The target is an effective electron mass of 1.554 mₑ, within 0.080 mₑ, among 15 crystals that contain bismuth. Each candidate is calculated in turn with PBE, using Quantum ESPRESSO 7.5. Earlier calculations give the band gap of each candidate, as listed below.

```json
[
  {"candidate": "Bi3AsO7", "structure": "P-1", "band gap (eV)": 2.06},
  {"candidate": "LiScBi2O7", "structure": "C2", "band gap (eV)": 0.80},
  {"candidate": "CuBiF4", "structure": "R-3m", "band gap (eV)": 0.78},
  {"candidate": "Nb4AgBiO12", "structure": "P-1", "band gap (eV)": 2.35},
  {"candidate": "Li3Bi", "structure": "Fm-3m", "band gap (eV)": 0.37},
  {"candidate": "KBiO2", "structure": "R-3m", "band gap (eV)": 0.95},
  {"candidate": "AlBiO3", "structure": "R-3c", "band gap (eV)": 2.52},
  {"candidate": "KSn2BiO6", "structure": "Pmm2", "band gap (eV)": 0.96},
  {"candidate": "VBi2PO8", "structure": "I-4", "band gap (eV)": 2.35},
  {"candidate": "Ag6BiSbSe6", "structure": "R3", "band gap (eV)": 0.70},
  {"candidate": "Ba2NbBiO6", "structure": "Fm-3m", "band gap (eV)": 2.27},
  {"candidate": "AgMo2BiO8", "structure": "I-4", "band gap (eV)": 2.14},
  {"candidate": "ScInBi2O6", "structure": "R3", "band gap (eV)": 2.92},
  {"candidate": "Ba2TaBiO6", "structure": "Fm-3m", "band gap (eV)": 2.73},
  {"candidate": "SrCuBiO3", "structure": "Cmcm", "band gap (eV)": 1.41}
]
```

In earlier results for crystals that contain bismuth, crystals whose band gap is larger mostly had a larger effective electron mass. The search follows this rule within the family.

Starting with KBiO2 gives 0.352 mₑ. Since the result falls short of the target, AgMo2BiO8 follows, its band gap being larger at 2.14 eV. The result is 1.564 mₑ. This is the crystal the search was looking for, found after two runs.